Which of 10 crystals that contain nitrogen has a density of 10.631 g/cm³ within 0.200 g/cm³? To answer this, candidates were calculated one after another using PBE as implemented in CP2K. The mean atomic mass of each candidate is already known and is listed below.

| candidate | mean atomic mass (u) |
|---|---|
| LuTiN2 (P4/mmm) | 62.7 |
| Al2InN3 (P3m1) | 35.1 |
| Sc2InN3 (I4/mmm) | 41.1 |
| YGa3InN5 (Imm2) | 48.3 |
| Ru2N (R-3m) | 72.0 |
| ZrHfN2 (R-3m) | 74.4 |
| Ti4CN3 (Cmmm) | 30.7 |
| Nb2MoCN2 (P-6m2) | 53.6 |
| Hf4TiN5 (I4/mmm) | 83.2 |
| TiWN2 (P3m1) | 64.9 |

For crystals that contain nitrogen, earlier calculations indicate that the density is mostly higher where the mean atomic mass is higher. This relation informed the order in which candidates were examined.

The calculation for LuTiN2, the first candidate, gives 9.044 g/cm³. The result is under the target, so we moved to Ru2N, a crystal with a higher mean atomic mass (72.0 u). Its value is 10.603 g/cm³. This crystal is therefore the one sought, and the search ends here.